Pressure as a control parameter for the mean nearest-neighbour distance of CsI (CsCl type)

At which pressure does CsI (CsCl type) reach a mean nearest-neighbour distance of 3.60 Å, within 0.02 Å? We determine this by r2SCAN calculations with VASP. Each run must use one of the settings 0, 2, 4 and 8 GPa. Other settings are not available.

Run 1 is made at 0 GPa. Result: 4.00 Å. Known from physics: pressure usually brings the atoms closer together. With the current value too high, the search moves to 2 GPa and obtains 3.84 Å. A straight line through the two latest points gives about 5.0 GPa. We run the nearest available setting, 4 GPa, and get 3.74 Å. Drawing a straight line through the last two results, we expect the target near 6.8 GPa. The closest setting we can use is 8 GPa. It gives 3.61 Å. That is close enough to the target, and no further run is needed.

The following table summarises the runs in the sequence in which they were performed.

```
pressure (GPa)  mean nearest-neighbour distance (Å)
0                                              4.00
2                                              3.84
4                                              3.74
8                                              3.61
```